### Worked example: a target elastic constant C11 among crystals of space group P3m1 that contain sulfur

Task: search 16 crystals of space group P3m1 that contain sulfur for an elastic constant C11 of 138.8 GPa within 3.0 GPa, running PET-OMAD-S in UPET for one candidate at a time.

Below, mean nearest-neighbour distance for each candidate, taken from earlier calculations.

```
candidate,mean nearest-neighbour distance (Å)
Zn3Be3Se5S,2.28
Mg3TeS2,2.50
Zn4TeSe2S,2.42
Cd2HgS3,2.53
CdHg3TeS3,2.56
Zn2SeS,2.35
Cd2SeS,2.55
TiMoSeS,2.45
Cd4HgS5,2.53
Zn3HgTe2S2,2.46
Mg2Zn3Hg3S8,2.40
Hg2SeS,2.57
Zn2BeS3,2.20
Zn2TeS,2.42
Ge2SnSe2S,2.69
ZnCd5SeS5,2.50
```

Use the trend found earlier for crystals of space group P3m1 that contain sulfur: a larger mean nearest-neighbour distance mostly means a lower elastic constant C11.

The search begins with CdHg3TeS3, giving 68.3 GPa. The result is below the target, so we move to a smaller mean nearest-neighbour distance and take Mg2Zn3Hg3S8, at 2.40 Å. Result: 84.8 GPa. Since the value is too low, Zn2BeS3 follows, its mean nearest-neighbour distance being smaller at 2.20 Å. It yields 137.5 GPa. This is the one looked for. It agrees with 138.8 GPa within the tolerance.